The task is to find which of 9 crystals of space group R-3m that contain fluorine has a band gap of 1.912 eV, within 0.100 eV. We shall calculate the band gap with LDA in CP2K, taking one candidate after another.

Here is the formation energy of each candidate, as found in earlier calculations.

```json
[
  {"candidate": "CuBiF4", "formation energy (eV/atom)": -1.825},
  {"candidate": "Cs2CdPbF6", "formation energy (eV/atom)": -2.607},
  {"candidate": "CdSnF4", "formation energy (eV/atom)": -2.288},
  {"candidate": "Co2PF", "formation energy (eV/atom)": -0.654},
  {"candidate": "Cs2ZrZn3F12", "formation energy (eV/atom)": -3.015},
  {"candidate": "CuSbF4", "formation energy (eV/atom)": -1.757},
  {"candidate": "CuAsF4", "formation energy (eV/atom)": -1.608},
  {"candidate": "La2SeCl2F2", "formation energy (eV/atom)": -3.189},
  {"candidate": "BiOF", "formation energy (eV/atom)": -1.860}
]
```

In earlier results for crystals of space group R-3m that contain fluorine, the formation energy and the band gap mostly move in opposite directions, with a higher formation energy going with a smaller band gap. This tells us which candidate to pick.

The search starts with La2SeCl2F2, for which we obtain 2.580 eV.

The result is above the target, so the next candidate should have a higher formation energy. We choose Cs2CdPbF6, with −2.607 eV/atom, and get 2.971 eV.

This time the rule of thumb fails: Cs2CdPbF6 is further from the target than before. So formation energy is not all that counts, and we keep going. We are above the target, so we go to CuBiF4, whose formation energy is higher at −1.825 eV/atom. This gives 0.558 eV.

The last two results define a straight line that reaches the target at a formation energy of about −2.264 eV/atom. CdSnF4, with −2.288 eV/atom, is the closest of the remaining crystals, and it gives 1.944 eV.

The result is near enough to 1.912 eV, and this crystal is the one we wanted.